The task is to find, among 11 crystals that contain phosphorus, one whose elastic constant C11 is 114 GPa within 1 GPa. The elastic constant C11 comes from GFN1-xTB calculations in tblite, run for one candidate at a time.

The mean nearest-neighbour distance of each candidate is already known from earlier calculations:

<table>
<tr><th>candidate</th><th>structure</th><th>mean nearest-neighbour distance (Å)</th></tr>
<tr><td>In4As3P</td><td>I-42m</td><td>2.6002</td></tr>
<tr><td>In5AsP4</td><td>I-4</td><td>2.5879</td></tr>
<tr><td>Al7As6P</td><td>R3</td><td>2.3953</td></tr>
<tr><td>AlGa2As2P</td><td>I-4m2</td><td>2.4341</td></tr>
<tr><td>Al3AsP2</td><td>I-4m2</td><td>2.3928</td></tr>
<tr><td>AlIn2P3</td><td>I-4m2</td><td>2.4883</td></tr>
<tr><td>Ga2InP3</td><td>P6_3mc</td><td>2.4489</td></tr>
<tr><td>AlGaIn2P4</td><td>P-4m2</td><td>2.4466</td></tr>
<tr><td>Al3BAs2P2</td><td>P3m1</td><td>2.2554</td></tr>
<tr><td>Al3In2As3P2</td><td>R3m</td><td>2.4186</td></tr>
<tr><td>Al2In3P5</td><td>R3m</td><td>2.4841</td></tr>
</table>

In earlier results for crystals that contain phosphorus, the mean nearest-neighbour distance and the elastic constant C11 mostly move in opposite directions. A larger mean nearest-neighbour distance therefore points to a lower elastic constant C11, and that guides the choice.

1. For Al3BAs2P2, the first candidate, the result is 134 GPa.
2. Too high. The next candidate is Al3AsP2, whose mean nearest-neighbour distance is larger at 2.3928 Å, and it gives 124 GPa.
3. To bring the value down, the next candidate has a larger mean nearest-neighbour distance: AlGaIn2P4 (2.4466 Å). The result is 120 GPa.
4. Linearly, the last two results point to a mean nearest-neighbour distance near 2.5273 Å. The next candidate is AlIn2P3, whose mean nearest-neighbour distance of 2.4883 Å is nearest, and it gives 113 GPa.

The search ends with AlIn2P3, whose value of 113 GPa is within tolerance. It took four runs.